## A target volume per atom among crystals of space group Imm2

The search covers 11 crystals of space group Imm2. The target is a volume per atom of 11.978 Å³ with a tolerance of 0.400 Å³, and each candidate is calculated singly with PBE in VASP 6.6.1.

The table below lists the candidates together with their mean atomic mass, which is already known.

| candidate | mean atomic mass (u) |
|---|---|
| Cd2HgTe3 | 134.70 |
| Zn2BeO3 | 31.29 |
| Mg2Zn2SiGeO8 | 29.15 |
| Ga7AsP6 | 53.49 |
| Ta6Mn3Cr3C2 | 102.18 |
| ZrNi11Mo | 64.06 |
| Al5AsP4 | 33.37 |
| Tb3Al3CoPd2 | 92.17 |
| Y2Sc3Ga2N7 | 39.30 |
| TmAl7Fe5 | 49.00 |
| LuTiFe11 | 64.39 |

For crystals of space group Imm2, those with a higher mean atomic mass have mostly shown a larger volume per atom in earlier results. The choice of the next candidate follows this pattern.

First, Zn2BeO3 is examined. Its volume per atom is 10.319 Å³. Since the result is too low, a candidate with a higher mean atomic mass is chosen. Y2Sc3Ga2N7 has a mean atomic mass of 39.30 u and gives 12.063 Å³. This is the crystal that was looked for. No further candidate needs to be examined.